Here the candidates are 8 crystals that contain cobalt, and the target is a density of states near the Fermi level of 0.595 states/eV per atom within 0.030 states/eV per atom. We compute it with WC in GPAW for one crystal at a time. Keep in mind that the geometries come from a PBEsol relaxation carried out beforehand.

The following table gives the known mean atomic mass of each candidate.

```
candidate             mean atomic mass (u)
MnCoS (half-Heusler)                  48.6
Fe3Co (P4/mmm)                        56.6
FeCoPt2 (Pmmm)                       126.2
AlCo4Ni2Pt (R-3m)                     71.9
Co3W3Si2GeSn (Pm)                     97.6
Co3Cu5 (Im-3m)                        61.8
CoNiSi2 (Pmm2)                        43.4
CoNiRu (I4mm)                         72.9
```

Previous results for crystals that contain cobalt indicate that the density of states near the Fermi level is mostly higher when the mean atomic mass is higher. That helps us choose among the candidates.

The first calculation, for Fe3Co, gives 0.714 states/eV per atom. The value exceeds the target. Next is MnCoS, with a lower mean atomic mass, namely 48.6 u. The calculation gives 0.615 states/eV per atom. The search ends here, since this is the crystal we wanted.